For YSc2InN4 (P2/m), the aim is to locate the shear strain between [100] and [010] at which the band gap equals 0.679 eV within 0.004 eV. The runs below were done with PBEsol in VASP. For this question the available runs cover 0, +1.5, +3 and +4.5 % only.

The search begins at 0 %, where the result is 0.693 eV. Too high at the extreme setting, so the next run moves inward. At +1.5 % the result is 0.680 eV. This meets the target of 0.679 eV within the tolerance, and the search is complete.